# Dependence of the transverse strain of NaH (rock salt) on strain along [001] under uniaxial stress

A target transverse strain of −0.274 % for NaH (rock salt), within 0.050 %, is approached by varying the strain along [001] under uniaxial stress, with each run computed using PBEsol in Quantum ESPRESSO. The accessible settings were limited to -2.4, -1.2, +1.2 and +2.4 %, and no intermediate values were considered.

At −1.2 %, a value of 0.248 % is obtained.

The value obtained so far was too high. Since a crystal that is stretched in one direction usually shrinks across it, the search was moved to +2.4 %, where −0.477 % was obtained.

A linear estimate from the last two runs places the target near +1.4 %, so the closest available setting, +1.2 %, is used next and yields −0.243 %.

The tolerance is therefore satisfied, and the search was completed after three runs.